The volume per atom of Ge (P6_3/mmc) as a function of biaxial strain in the (0001) plane

We ask at which biaxial strain in the (0001) plane the volume per atom of Ge (P6_3/mmc) reaches 23.39 Å³, within 0.06 Å³. PBEsol calculations in GPAW answer this. Calculations are available only at -0.75, 0, +0.75 and +1.5 %.

A first run at 0 % yields 22.95 Å³. The value so far is too low. Since stretching a crystal usually gives it more volume, the next run uses +0.75 %. It gives 23.22 Å³. A straight line through the last two points meets the target near +1.22 %. We take +1.5 %, the nearest setting, which gives 23.54 Å³. No setting meets the tolerance. The target of 23.39 Å³ lies between the results for +0.75 % and +1.5 %, two neighbouring settings. The closer one is +1.5 %, with 23.54 Å³. A straight line between the two results reaches the target near +1.15 %.